Search for the biaxial strain in the (0001) plane that brings the density of ZrN (NiAs type) to 7.22 g/cm³, within 0.01 g/cm³. The values are calculated with CHGNet 0.3.0 in the chgnet package. The calculations can be done at -1.5, -1, -0.5 and 0 % and at no other setting.

The search begins at 0 %, with a result of 7.15 g/cm³.

Because stretching a crystal usually lowers its density and the current value is too low, the next setting to try is -1 %. This yields 7.22 g/cm³. The result is close enough to the target 7.22 g/cm³. No further run is needed.